**Search for a chosen effective electron mass among crystals of four elements**

Which of 12 crystals of four elements has an effective electron mass of 0.09 mₑ, within 0.02 mₑ? The effective electron mass is calculated for one candidate at a time, with r2SCAN in the unnamed code. Earlier calculations provide the minimum direct gap of all candidates. They are collected in the table below.

```
candidate,minimum direct gap (eV)
ZnAu2SiS4 (I-42m),0.773
Na2La2Si3O10 (I4/mmm),4.333
Al4GaAsP4 (R3m),2.271
Tl3AsSe2S (Cm),0.981
YScInN3 (Imm2),1.970
AlGaIn2S6 (P-6m2),0.770
LaYGa2O6 (P4/mmm),4.050
Ba2ZrGeO6 (P4/mmm),2.650
ZnCd3Se2S2 (Cmm2),1.365
Ca2AlAgTe4 (I-42m),2.231
Cd5Te2SeS2 (R3m),0.449
Hf2SiSnO8 (Immm),2.749
```

Among crystals of four elements, a larger minimum direct gap mostly goes with a larger effective electron mass, according to earlier results. The search made use of this.

The search starts with Hf2SiSnO8. The result is 0.42 mₑ. This is too high. A crystal with a smaller minimum direct gap is next. This is ZnCd3Se2S2, with a minimum direct gap of 1.365 eV. It gives 0.13 mₑ. The last two results define a straight line. It reaches the target near a minimum direct gap of 1.174 eV. Tl3AsSe2S, with 0.981 eV, is closest. It yields 0.37 mₑ. The value for Tl3AsSe2S moved away from the target, against expectation. The minimum direct gap is therefore not the whole story. The search goes on. A smaller minimum direct gap should lower the result, so Cd5Te2SeS2 (0.449 eV) is calculated next, giving 0.10 mₑ. This is the crystal that was looked for. No further crystals were checked.